Selection of a crystal by electron affinity from films with (100) faces that contain phosphorus

Among 8 films with (100) faces that contain phosphorus, the search looks for an electron affinity of 4.293 eV, allowing 0.040 eV. Each candidate is calculated separately with HSE06 in VASP. Before these calculations, all structures had been relaxed with r2SCAN.

The table lists the band gap of every candidate, taken from earlier calculations.

| candidate | crystal structure | film | band gap (eV) |
|---|---|---|---|
| In3SbAsP(100) | Imm2 | 10.9 Å | 1.1 |
| Al4InSb4P(100) | I-4 | 9.6 Å | 0.9 |
| BaCdPF(100) | P4/nmm | 8.7 Å | 1.8 |
| In3As2P(100) | Imm2 | 6.4 Å | 1.1 |
| Al5As3P2(100) | I-4m2 | 4.0 Å | 2.8 |
| AlInP2(100) | Pmn2_1 | 6.0 Å | 1.9 |
| B3P2N(100) | Imm2 | 9.0 Å | 2.0 |
| P3N5(100) | Imm2 | 3.9 Å | 0.5 |

For films with (100) faces that contain phosphorus, earlier results link a larger band gap to a smaller electron affinity in most cases. Candidates are chosen with this in mind.

The search starts with AlInP2(100), which gives 4.078 eV. Too low. A crystal with a smaller band gap is chosen, BaCdPF(100) (1.8 eV), and gives 2.245 eV. The result for BaCdPF(100) moved away from the target, against the rule of thumb. The band gap alone does not decide the outcome. The search continues. Since the value is below the target, the search moves to a smaller band gap. P3N5(100), at 0.5 eV, yields 4.697 eV. A straight line through the two latest results gives a band gap of about 0.7 eV. Al4InSb4P(100) comes nearest with 0.9 eV, and its result is 4.308 eV. This matches 4.293 eV within the tolerance. The search ends here.